Below, the biaxial strain in the (0001) plane is varied for WN (WC type) until its density lies within 0.04 g/cm³ of 15.79 g/cm³. The calculations were done in UPET 0.3.1 with PET-MAD-S 1.6. Keep in mind that runs exist for -1.2, 0, +1.2 and +2.4 % only.

The first run, at 0 %, gives 16.21 g/cm³. The value so far is too high. Since stretching a crystal usually lowers its density, the next run moves to +1.2 %, which gives 15.99 g/cm³.

A straight line through the last two runs reaches the target at about +2.3 %. The nearest setting available is +2.4 %, which gives 15.76 g/cm³. With this result the target of 15.79 g/cm³ is met, and the search ends.

The runs described so far are summarised below, in the order in which they were made.

| strain (%) | density (g/cm³) |
|---|---|
| 0 | 16.21 |
| 1.2 | 15.99 |
| 2.4 | 15.76 |